# Screening of films that contain sodium by band gap

Among 13 films that contain sodium, a crystal with a band gap of 3.30 eV, within 0.10 eV, is sought. Calculations with PBEsol in the unnamed plane-wave code are carried out for one candidate after another. Listed below, for each candidate, is the mean nearest-neighbour distance as obtained in earlier calculations.

```
candidate        crystal structure                     film  mean nearest-neighbour distance (Å)
KNa2SbS4(001)                I-42m                   11.7 Å                                 2.58
NaLi(110)                        –  10 Å, Na at the surface                                 2.95
Na3Bi(0001)               P6_3/mmc                   14.0 Å                                 3.25
NaNbO3(11-20)                  R3c                    5.5 Å                                 1.97
Na3SbSe4(001)                I-43m                    7.4 Å                                 2.68
NaMgAs(100)                 P4/nmm                   10.9 Å                                 2.72
NaAuPb(110)                   Fmmm                    4.9 Å                                 2.85
NaCoO2(11-20)                 R-3m                    8.7 Å                                 1.97
Na5LiC6(010)                  Imm2                    6.1 Å                                 1.86
NaBiS2(11-20)                 R-3m                    4.0 Å                                 2.57
NaLiAl2Se4(110)             C222_1                   13.2 Å                                 2.42
Na2PS3(110)                   C2/m                    5.6 Å                                 2.28
Th3Na(111)              Cu3Au type                   14.3 Å                                 3.39
```

Among films that contain sodium, a larger mean nearest-neighbour distance has mostly been found together with a smaller band gap in earlier results, and the selection was guided accordingly.

1. The search begins with Na3Bi(0001), which gives 0.00 eV.
2. The last value lies below the target. Moving to a smaller mean nearest-neighbour distance, NaNbO3(11-20) (1.97 Å) is calculated, and 3.35 eV is obtained.

The target of 3.30 eV is matched within the tolerance by this crystal, and the search was closed after two runs.